The question is at which share of N replaced by C the maximum gap near the Fermi level of AlN (wurtzite) comes to 2.311 eV to within 0.090 eV. It is answered by calculations with PBEsol in VASP. The available settings are limited to 0, 5.56, 12.5 and 25 %, and each run uses one of these.

At 12.5 % the first result is 3.241 eV.

With the result above the target and only one point available, a probe at 25 % follows and yields 2.320 eV.

That lies within the tolerance, and no further runs are needed.